The question was which of 10 crystals that contain gallium had a band gap of 1.411 eV, within 0.080 eV. We calculated the band gap one candidate at a time, with PBEsol+D3(BJ) in VASP 6.6.1. A prior relaxation with PBEsol supplied the crystal structures.

The mean atomic mass was already known for every candidate. It is listed below.

| candidate | mean atomic mass (u) |
|---|---|
| LiGaS2 (P2_1) | 35.2 |
| GaInBiAs (R3m) | 117.1 |
| AlGa2In3Sb6 (P3m1) | 103.5 |
| MgGa2GeN4 (I-4) | 36.6 |
| BaAl2Ga2 (Imm2) | 66.1 |
| Al3Ga4InSb8 (Pm) | 90.5 |
| Ga2InSb2As (P3m1) | 95.5 |
| Al3Ga4InAs8 (Pm) | 67.1 |
| Ga2BSb2As (P3m1) | 78.1 |
| GaAlP2 (P3m1) | 39.7 |

We relied on a trend seen in crystals that contain gallium. Where the mean atomic mass was higher, the band gap was mostly smaller. The next candidate was picked on that basis. We started with BaAl2Ga2. It gave 0.000 eV. The result was below the target. We chose LiGaS2, whose mean atomic mass was lower at 35.2 u. It gave 2.378 eV. We drew a straight line through the last two results. It reached the target at a mean atomic mass of about 47.8 u. The closest remaining candidate was GaAlP2 (39.7 u). It gave 1.408 eV. That result lay within the tolerance. This was the crystal looked for, found after three runs.